Searching crystals of two elements for a wanted band gap

Goal: a band gap of 1.269 eV, within 0.100 eV, among 8 crystals of two elements. The band gap comes from rMGGAC calculations in VASP, one candidate at a time. Structural relaxation was done beforehand with HSE06+D3.

The following table gives the known mean atomic mass for every candidate.

```json
[
  {"candidate": "SiS2 (P2_1/c)", "mean atomic mass (u)": 30.7},
  {"candidate": "PtS2 (CdI2 type)", "mean atomic mass (u)": 86.4},
  {"candidate": "Se2C (rutile)", "mean atomic mass (u)": 56.7},
  {"candidate": "SO2 (Aea2)", "mean atomic mass (u)": 21.4},
  {"candidate": "CO2 (rutile)", "mean atomic mass (u)": 14.7},
  {"candidate": "CS2 (rutile)", "mean atomic mass (u)": 25.4},
  {"candidate": "WS2 (P6_3/mmc)", "mean atomic mass (u)": 82.7},
  {"candidate": "WSe2 (P6_3/mmc)", "mean atomic mass (u)": 113.9}
]
```

Earlier results for crystals of two elements show that those with a higher mean atomic mass mostly have a smaller band gap. This guides the choice of the next candidate.

First candidate: SiS2, with a band gap of 4.060 eV. Since the value is too high, a higher mean atomic mass is needed. WS2 has 82.7 u and gives 1.286 eV. The search is complete after two runs, since this crystal is the one that was looked for.